In this exercise we search among 13 crystals of space group Amm2 that contain nitrogen for one whose density is 11.31 g/cm³ within 0.30 g/cm³. Each candidate is calculated in turn with PBE in CP2K. We begin with the mean atomic mass, already known for each candidate and collected in the table.

| candidate | mean atomic mass (u) |
|---|---|
| Hf3VCN3 | 80 |
| ZrHf2Ti3C2N4 | 56 |
| GaIn3AsN3 | 66 |
| Al2B2SbN3 | 30 |
| Sc2ZrHf5N2 | 110 |
| Zr3VCN3 | 47 |
| Ta2VCN2 | 75 |
| Ta2Nb3C2N3 | 71 |
| Zr3Hf2TiC2N4 | 63 |
| CrW2CN2 | 77 |
| Sc2TaNbN4O2 | 45 |
| ZrHfTiCN2 | 60 |
| Nb3Mo2C2N3 | 54 |

For crystals of space group Amm2 that contain nitrogen, earlier results indicate that mean atomic mass and density mostly rise together: those with a higher mean atomic mass tend to have a higher density. We let this steer the search.

Beginning with CrW2CN2, we find 13.14 g/cm³. We are above the target and therefore move to a lower mean atomic mass. For Zr3Hf2TiC2N4, at 63 u, we find 8.77 g/cm³. From a linear estimate through the last two results, the target should lie at a mean atomic mass near 71 u. Of the candidates still open, Ta2Nb3C2N3 at 71 u is nearest. It gives 10.55 g/cm³. A linear estimate from the last two points places the target at a mean atomic mass of roughly 74 u. We therefore take Ta2VCN2 (75 u), the nearest of those left, and obtain 11.27 g/cm³. With this result the search ends, since the crystal matches the target of 11.31 g/cm³.